Which of these 16 crystals that contain nickel has a longitudinal speed of sound of 3.771 km/s, within 0.100 km/s? I calculate the longitudinal speed of sound one candidate at a time, with MACE-MPA-0 in MACE.

From previous calculations, the candidates have the following mean nearest-neighbour distances:

```
candidate            mean nearest-neighbour distance (Å)
NiWSi2 (P4/mmm)                                     2.55
NiPd3Pt4Si8 (Pm)                                    2.42
Ti2NiPdSi2 (Pmc2_1)                                 2.43
Ni6SiGeSn (P-6)                                     2.33
Ti2NiS4 (C2/m)                                      2.39
MnFe2Ni5Pd4 (Pmm2)                                  2.57
Al2CoNi2 (I4/mmm)                                   2.45
InNiCuAg (P4/mmm)                                   2.70
ZrNiSi2 (Pmc2_1)                                    2.45
Ni3Pd (C2/m)                                        2.51
TiNiSi4 (P4/mmm)                                    2.40
MnFe2Ni (P4/mmm)                                    2.48
Ni3PdSi8 (Cmmm)                                     2.37
MnFe2Ni2Pt3 (Pmmm)                                  2.65
MgNi2Te3 (P6_322)                                   2.74
In3CoNi2 (Cmmm)                                     2.63
```

Earlier results for crystals that contain nickel show that those with a larger mean nearest-neighbour distance mostly have a lower longitudinal speed of sound. I use this to choose candidates. I begin with Al2CoNi2 and get a longitudinal speed of sound of 6.350 km/s. Too high. Moving to a larger mean nearest-neighbour distance, the next choice is MgNi2Te3 (2.74 Å), which yields 3.729 km/s. That matches 3.771 km/s, so the search ends here.